At which biaxial strain in the (10-10) plane does the in-plane stress of MgZnO2 (P3m1) reach 2.9 GPa, to within 0.3 GPa? Calculations with rigid-ion Morse in LAMMPS can answer that. Not every setting is open to calculation. Runs can be carried out at -2, -1, +1 and +2 % only.

The search opens at −1 %, with a result of −1.3 GPa. It is well established that more stretching needs more tensile stress. Given that the current value is too low, +1 % is the natural next choice, and it yields 1.4 GPa.

The last two points, joined by a straight line, suggest about +2.1 %. Taking the nearest setting, +2 %, the result is 2.8 GPa. That is within the tolerance, so the search ends after three runs.